Locating the pressure at which TaPtSe4 (P2/m) attains a target lattice parameter a

Calculations with r2SCAN+rVV10 (VASP 6.6.1) are used to find the pressure that brings the lattice parameter a of TaPtSe4 (P2/m) to 5.856 Å, within 0.010 Å. Calculations are available only at the following settings: 0, 1, 2 and 3 GPa.

The first run, at 0 GPa, gives 5.990 Å. The current value is too high. Since pressure usually shortens the lattice parameters, the next run uses 1 GPa and gives 5.859 Å. The target of 5.856 Å is thus reached within tolerance after two runs.